At which biaxial strain in the (0001) plane does the mean nearest-neighbour distance of ZrTaSi2 (R-3m) reach 2.602 Å, within 0.001 Å? Calculations with r2SCAN in the unnamed plane-wave code answer this. Runs are possible only at -2, -1, 0, +1 and +2 %.

At 0 %, the first run gives 2.606 Å. So far the result is too high. Because stretching a crystal usually moves its atoms apart, the search turns to −1 %. The run there gives 2.599 Å. No setting meets the tolerance. The neighbouring settings −1 % and 0 % bracket the target of 2.602 Å, but neither result lies close enough. Closest is −1 %, at 2.599 Å. A straight line between the two results reaches the target at about −0.6 %.